This protocol describes a search for the biaxial strain in the (100) plane at which the strain normal to the plane of SnO2 (rutile) equals 2.2 % within 0.4 %. All runs use r2SCAN+rVV10 in the unnamed plane-wave code. Each run must use one of the settings -3, -1.5, +1.5 and +3 %. Other settings are not available.

The starting point is +1.5 %, with a result of −2.0 %. Known from physics: a crystal that is stretched in a plane usually gets thinner across it. With the current value too low, the search moves to −1.5 % and obtains 2.0 %. This lies within the tolerance around the target of 2.2 %, so the search ends after two runs.